This search goes through 11 crystals that contain iron looking for a maximum atomic spin moment of 2.74 μB, within 0.04 μB. We run PW91 in SIESTA 5.4.2 on one candidate at a time.

The table below collects the volume per atom of each candidate, taken from earlier calculations.

<table>
<tr><th>candidate</th><th>volume per atom (Å³)</th></tr>
<tr><td>FeCo (C2/m)</td><td>11.6</td></tr>
<tr><td>Sr2MnFeO6 (P4/mmm)</td><td>11.5</td></tr>
<tr><td>FeNi (R-3m)</td><td>11.3</td></tr>
<tr><td>InFeO3 (P6_3/mmc)</td><td>12.3</td></tr>
<tr><td>FeNi3 (Cmmm)</td><td>11.1</td></tr>
<tr><td>FePd (R-3m)</td><td>13.9</td></tr>
<tr><td>FeCoNiPt (Pmmm)</td><td>12.5</td></tr>
<tr><td>FePt (CsCl type)</td><td>14.5</td></tr>
<tr><td>MnFePt2 (Pmmm)</td><td>14.4</td></tr>
<tr><td>Fe2Co2NiPd3 (P2/m)</td><td>13.1</td></tr>
<tr><td>FeNi (CsCl type)</td><td>11.7</td></tr>
</table>

Previous calculations on crystals that contain iron show a pattern: where the volume per atom is larger, the maximum atomic spin moment is mostly larger as well. This steers our choice.

Starting with MnFePt2, we get a maximum atomic spin moment of 3.83 μB. That is too high, so we moved to a crystal with a smaller volume per atom: FeNi3, at 11.1 Å³. It gives 2.77 μB. So this is the crystal we were looking for, and the search ends after two runs.